Effect of biaxial strain in the (0001) plane on the density of states near the Fermi level of NbSeS (R3m)

At which biaxial strain in the (0001) plane does the density of states near the Fermi level of NbSeS (R3m) reach 0.856 states/eV per atom, within 0.003 states/eV per atom? Calculations with PBE+D3(BJ) in GPAW answer this question. Calculations can only be run at -1.6, -0.8, 0, +0.8 and +1.6 %.

With the first setting, 0 %, the value is 0.886 states/eV per atom.

Since the value is too high and the direction is not yet known, a second run follows at +0.8 %, giving 0.911 states/eV per atom.

According to a straight line through the last two runs, about -0.96 % should meet the target. The run at -0.8 %, the closest setting, gives 0.865 states/eV per atom.

Still short of the target after a step in the right direction, the search moves on to -1.6 %, which gives 0.849 states/eV per atom.

Neither -1.6 % nor -0.8 % comes within the tolerance, although their results enclose 0.856 states/eV per atom and no setting lies between them. Of the two, -1.6 % is closer, with 0.849 states/eV per atom. Interpolating linearly gives about -1.25 % as the point where 0.856 states/eV per atom would be reached.